This section looks among 13 crystals that contain silicon for one whose minimum direct gap lies within 0.300 eV of 3.566 eV. Each candidate was calculated in turn with GLLB-SC in GPAW 26.7.0. I took the structures from an earlier relaxation with PBE. The mean atomic mass of each candidate is already known and is listed below.

\begin{tabular}{lr}
\hline
candidate & mean atomic mass (u) \\
\hline
SnSiO4 (P-42\_1m) & 35 \\
SnSiO4 (I4\_1/amd) & 35 \\
Zr2SiGeO8 (I-4) & 34 \\
SiO2 (P3\_121) & 20 \\
Hf3Si3N8 (R-3m) & 52 \\
Si3Sn (Fmm2) & 51 \\
Hf5SiN8 (I-4) & 74 \\
Hf3Si3N8 (P-6) & 52 \\
SiGePb2C4 (P3m1) & 70 \\
SiSn3O8 (P2/m) & 43 \\
ZrSi3O8 (C2/m) & 25 \\
Si3GeO8 (C2) & 24 \\
BaSrCaMgSi2O8 (P3m1) & 34 \\
\hline
\end{tabular}

In earlier results for crystals that contain silicon, those with a higher mean atomic mass mostly had a smaller minimum direct gap. I relied on this when choosing the next candidate.

A first calculation for Si3GeO8 gave 8.074 eV. The value was too high. Hf3Si3N8 (R-3m) has a higher mean atomic mass (52 u) and gave 3.586 eV. The calculation for Hf3Si3N8 (R-3m) gave 3.586 eV, which meets the target of 3.566 eV.